Calculations with PBE in VASP, made one candidate at a time, are used to find which of 8 crystals that contain tin reaches a formation energy of −0.3487 eV/atom, within 0.0200 eV/atom. Earlier calculations already give the mean nearest-neighbour distance of each candidate, as the table below shows.

| candidate | mean nearest-neighbour distance (Å) |
|---|---|
| Ru4Ge3Sn (R3) | 2.516 |
| Li2MnSn (Heusler) | 2.784 |
| Ta6SnPb (Pm-3) | 2.735 |
| NiCuSn3 (P3m1) | 2.694 |
| Cu12Sn3Sb (Pmm2) | 2.641 |
| HfSi2SnO8 (Pmmm) | 1.899 |
| FeRu2Sn (Heusler) | 2.693 |
| Pt4Si3Sn3 (P-6m2) | 2.619 |

Among crystals that contain tin, a larger mean nearest-neighbour distance has usually gone hand in hand with a higher formation energy. That pattern steers the search. The first candidate is NiCuSn3, with a formation energy of 0.0161 eV/atom. Too high, so we turn to a smaller mean nearest-neighbour distance, choosing Ru4Ge3Sn (2.516 Å), which gives −0.1643 eV/atom. The last result is too high. Going to a smaller mean nearest-neighbour distance means HfSi2SnO8, with 1.899 Å, and its result is −2.3495 eV/atom. The search ends here without a match. Judging by the results so far and the rule that steered the search, the crystal we are after should have a mean nearest-neighbour distance between 1.899 Å and 2.516 Å, yet none of the candidates still untried falls in that window. The nearest result came from Ru4Ge3Sn, at −0.1643 eV/atom.